# Search among crystals of four elements for a crystal with the wanted shear modulus

Aim: find among 13 crystals of four elements one whose shear modulus is 64.05 GPa, within 4.00 GPa. Candidates are run one by one with SevenNet-l3i5+D3(BJ) in SevenNet. Earlier calculations give the following values of formation energy for the candidates.

| candidate | formation energy (eV/atom) |
|---|---|
| Zn5TeSe2S2 (I-4m2) | −0.6782 |
| KNaTa2O6 (P4/mmm) | −2.7107 |
| ZrHfSn2O8 (C222) | −2.5360 |
| AlGaAg2S4 (Aem2) | −0.6333 |
| AlGaCu2O4 (P2/m) | −1.7224 |
| MgZnGe2O6 (Pmc2_1) | −1.8477 |
| Cs2CdS2O6 (R-3m) | −1.6143 |
| GeSnBi4Te8 (Cm) | −0.2304 |
| Li2TaNbO6 (R-3) | −2.6137 |
| NaTi2BiO6 (P4mm) | −2.4812 |
| Al2Ga6TeSe7 (P3m1) | −0.5441 |
| GaIn4BN6 (P3) | −0.1363 |
| Y4HfTi3O14 (R-3m) | −3.4485 |

Among crystals of four elements, a higher formation energy has mostly gone with a lower shear modulus in earlier results. The search uses this as a guide.

Starting with MgZnGe2O6: 103.43 GPa. Above target, hence a candidate with a higher formation energy: AlGaAg2S4, with −0.6333 eV/atom, giving 13.73 GPa. By a linear estimate the target sits at a formation energy of about −1.3146 eV/atom, so the next candidate is Cs2CdS2O6, with −1.6143 eV/atom, the nearest of those left. Result: 16.28 GPa. The value falls short, so we pick AlGaCu2O4, with a lower formation energy of −1.7224 eV/atom. Result: 62.60 GPa. AlGaCu2O4 meets the target with 62.60 GPa, after four runs in all.